At what share of Ag replaced by Au does the formation energy of AgHgTeI (Pmma) reach −0.186 eV/atom, to within 0.005 eV/atom? In this example we answer that question with PBEsol calculations in Quantum ESPRESSO. Only the following settings are available for the runs: 0, 25, 50, 75 and 100 %.

Starting at 0 %, we obtain −0.226 eV/atom. Because the first run was already at an extreme setting and came out too low, only settings in the other direction remain. We therefore move to 25 %, which gives −0.205 eV/atom. A linear estimate from the last two runs points to about 48 %. The nearest setting we can use is 50 %, and it gives −0.188 eV/atom. This lies within the tolerance, so the search is finished after three runs.